We search 14 films with (11-20) faces for a surface energy of 2.4 J/m², allowing a tolerance of 0.1 J/m². Each candidate is treated individually with GPAW 26.7.0 at the PBE level.

For each candidate, the mean nearest-neighbour distance has been determined in earlier calculations. These values are collected below.

```
candidate          crystal structure    film  mean nearest-neighbour distance (Å)
CoCu(11-20)                     R-3m   7.5 Å                               2.4127
Mn2BiSb(11-20)                 P-6m2   4.2 Å                               2.6739
SnPbTe3(11-20)                   R3m   6.5 Å                               2.8847
Al3AsP2(11-20)                  P3m1   3.9 Å                               2.3295
Hg2SeS(11-20)                   P3m1   6.5 Å                               2.5574
TaNbC2(11-20)                  P-6m2   7.6 Å                               2.1435
MoC(11-20)                   WC type  10.2 Å                               2.1373
MoSi3C4(11-20)                  P3m1   7.8 Å                               1.8617
AlGa2SbAs2(11-20)               P3m1   8.4 Å                               2.5091
Li3GaIn(11-20)                   R3m   4.6 Å                               2.7341
CaCd2P2(11-20)                 P-3m1   4.3 Å                               2.6392
NaGeN(11-20)                  P6_3mc   9.3 Å                               2.0921
RuMo(11-20)                  WC type   4.2 Å                               2.5396
GeSn2Te2Se(11-20)               P3m1   8.7 Å                               2.8007
```

As earlier results for films with (11-20) faces show, candidates whose mean nearest-neighbour distance is larger usually have a surface energy that is lower. The search is steered by this trend.

We begin with CaCd2P2(11-20), for which the surface energy comes out as 0.6 J/m². The value lies below the target. The next candidate, TaNbC2(11-20), has a smaller mean nearest-neighbour distance of 2.1435 Å and gives 2.4 J/m². This identifies the crystal sought, and no further candidates need to be examined.